The search covers 13 films with (10-10) faces. The goal is a density of states near the Fermi level of 0.552 states/eV per atom, within 0.020 states/eV per atom. One by one, candidates get a PBEsol calculation in GPAW 26.7.0.

Earlier calculations give the mean nearest-neighbour distance of each candidate. The table lists them.

| candidate | crystal structure | film | mean nearest-neighbour distance (Å) |
|---|---|---|---|
| AlP(10-10) | NiAs type | 12.4 Å | 2.4826 |
| Hf(10-10) | hcp | 11.0 Å | 3.0629 |
| HfGaCo(10-10) | P-62m | 17.9 Å | 2.5137 |
| NiTe(10-10) | NiAs type | 13.8 Å | 2.5745 |
| MnSb(10-10) | – | 10 Å, Sb at the surface | 2.6613 |
| ZrTa2C3(10-10) | P-3m1 | 5.5 Å | 2.0397 |
| Si2GeC(10-10) | P6_3mc | 14.7 Å | 2.0244 |
| Ga2Fe5Ge3(10-10) | – | 7 Å, Ga at the surface | 2.3742 |
| Al3Pt2(10-10) | P-3m1 | 3.6 Å | 2.4693 |
| In(10-10) | hcp | 5.8 Å | 3.1243 |
| Ag2F(10-10) | CdI2 type | 5.1 Å | 2.3624 |
| MoC(10-10) | – | 8 Å, C at the surface | 2.1204 |
| TaNbC2(10-10) | – | 8 Å, C at the surface | 2.1844 |

The choice follows a trend seen in earlier results for films with (10-10) faces. In these crystals, the density of states near the Fermi level mostly rises with the mean nearest-neighbour distance. A larger mean nearest-neighbour distance usually means a higher density of states near the Fermi level. The search begins with MnSb(10-10). The calculation gives 0.680 states/eV per atom. To bring the value down, we need a smaller mean nearest-neighbour distance. HfGaCo(10-10) has 2.5137 Å and gives 0.752 states/eV per atom. This goes the wrong way. HfGaCo(10-10) did not follow the trend, which shows that the mean nearest-neighbour distance alone does not decide. We continue. To bring the value down, we need a smaller mean nearest-neighbour distance. Ag2F(10-10) has 2.3624 Å and gives 0.203 states/eV per atom. A straight line through the last two results puts the target at a mean nearest-neighbour distance of about 2.4586 Å. Of the crystals left, Al3Pt2(10-10) comes closest, at 2.4693 Å. It gives 0.542 states/eV per atom. That is close enough to 0.552 states/eV per atom. The search among the crystals ends here.